For TiNiGe (Pnma), the question is what biaxial strain in the (010) plane gives a volume per atom of 13.833 Å³, within 0.020 Å³. Runs at different settings were calculated in GPAW with PBEsol. No settings other than -1.2, 0, +1.2 and +2.4 % can be used in the calculations.

A first run is made at 0 %, and it gives 13.520 Å³.
The current result is too low. From physics it is known that stretching a crystal usually gives it more volume. Following this, the next run used +2.4 % and gave 13.830 Å³.
This meets the target of 13.833 Å³ within the tolerance, and the search ends.